We look for the biaxial strain in the (001) plane at which the band gap of Na2La2Si3O10 (I4/mmm) equals 3.0 eV, allowing a tolerance of 0.1 eV. The answer comes from calculations with r2SCAN+D3(BJ) in VASP. All structures were first relaxed with r2SCAN. Only then were the listed properties calculated, with a different method. For this question, results exist at -2.4, -1.6, -0.8 and 0 % only.

The search starts at 0 %, and the value there is 3.4 eV.

The search began at one boundary of the settings, where the value proved too high. Moving to the only side left, it tries -1.6 % and finds 3.0 eV. Since this lies within the tolerance, the search is finished.